For NaMgAs (P4/nmm), the question is which strain along [001] under uniaxial stress brings the volume per atom to 22.611 Å³, within 0.020 Å³. Runs with PET-MAD-S 1.6 in UPET 0.3.1 settle it. For this question the available settings are -1.5, -0.75, 0, +0.75 and +1.5 %, and the answer must be drawn from among them.

The first run, at 0 %, gives 22.732 Å³. It helps here to recall that stretching a crystal usually gives it more volume. The value obtained so far is too high, so the next run uses -1.5 %, on the side this indicates, and yields 22.527 Å³. A straight line through the last two runs reaches the target at about -0.89 %. The nearest setting available is -0.75 %, which gives 22.624 Å³. The result meets the target of 22.611 Å³ within the tolerance, which ends the search after three runs.

The table below lists every run described above, in the order in which it was made.

| strain (%) | volume per atom (Å³) |
|---|---|
| 0 | 22.732 |
| -1.5 | 22.527 |
| -0.75 | 22.624 |